The question here is simple: which biaxial strain in the (001) plane gives Ge2CO2 (I-4m2) a mean nearest-neighbour distance of 1.836 Å, to within 0.001 Å? We answer it step by step with PBE+D3 calculations in Quantum ESPRESSO. Runs are possible at -3, -2, -1 and 0 %, and at no other settings in between or beyond these.

At 0 %, the first run comes out at 1.848 Å. At the moment the value is too high. It helps to recall that stretching a crystal usually moves its atoms apart. Following this, we choose -1 %, and the result is 1.842 Å. Fitting a straight line to the last two runs puts the target at about -2.0 %. Running at the nearest available setting, -2 %, we obtain 1.836 Å. This is within the tolerance, so the search ends here.